So for Li2S (antifluorite), we're looking for the share of Li replaced by Na where the heat capacity at 300 K comes out at 23.5 J/(K·mol of atoms), within 0.1 J/(K·mol of atoms). The runs are PBEsol, done in Quantum ESPRESSO. Runs are possible at 0, 25, 50, 87.5 and 100 %. That's the full list.

The first run is at 100 %, and it gives 24.2 J/(K·mol of atoms).

The first run used the extreme setting. Its value came out too high. That leaves one direction. We try 50 % and get 23.6 J/(K·mol of atoms). That is within the tolerance. We stop here.